Al6Sb2As3P (Pmm2), transverse strain. Want -0.303 %, within 0.070 %. Will scan strain along [010] under uniaxial stress. LDA calculations in VASP. The available settings are -2.4, -1.2, +1.2 and +2.4 %. Nothing in between can be run.

First calculation at -1.2 % gives 0.323 %. So far the value is too high. We know that a crystal that is stretched in one direction usually shrinks across it. That points to +2.4 %, which gives -0.666 %. A line through the last two points hits the target near +1.1 %. Closest option is +1.2 %. Got -0.329 %. This meets the target of -0.303 %. Done after three runs.

Here are the runs in the order they were done.

```
strain (%)  transverse strain (%)
-1.2                        0.323
2.4                        -0.666
1.2                        -0.329
```